**Selection from films with (110) faces that contain bromine for a given ionisation energy**

Goal: among 13 films with (110) faces that contain bromine, one with an ionisation energy of 5.476 eV, within 0.060 eV. Candidates run one by one with PBE in VASP. Mean nearest-neighbour distance for each candidate, from earlier calculations:

```
candidate,crystal structure,film,mean nearest-neighbour distance (Å)
Cs2SnI4Br2(110),Imm2,13.7 Å,3.0528
Na2BrF(110),P4/mmm,8.4 Å,2.5280
RbBr(110),rock salt,14.9 Å,3.4297
K2BrCl(110),P4/mmm,9.8 Å,3.2210
NaBr(110),rock salt,4.3 Å,2.8118
SrCa2Br2F4(110),–,"10 Å, Br at the surface",2.5183
Cs2PtBr4Cl2(110),–,"8 Å, Cl at the surface",2.7087
CsRbSnBr6(110),F-43m,11.8 Å,2.8935
Cs2PtBr6(110),–,"8 Å, Br at the surface",2.7741
Li2BrCl(110),P4/mmm,5.3 Å,2.5039
Cs2PtBr4F2(110),–,"8 Å, F at the surface",2.5215
Cs2PtI2Br4(110),–,"8 Å, I at the surface",2.8242
Rb2BrCl(110),P4/mmm,14.5 Å,3.4705
```

For films with (110) faces that contain bromine, earlier results link a larger mean nearest-neighbour distance mostly to a lower ionisation energy, which guides the next choice.

Run 1 is SrCa2Br2F4(110), with ionisation energy at 7.556 eV.

To bring the result down, Rb2BrCl(110) was tried, having a larger mean nearest-neighbour distance of 3.4705 Å. It gives 5.369 eV.

The last two results, joined by a straight line, reach the target at a mean nearest-neighbour distance of approximately 3.4239 Å. The next candidate is therefore RbBr(110) (3.4297 Å), giving 5.450 eV.

That meets the target. The search ends with this crystal after three runs.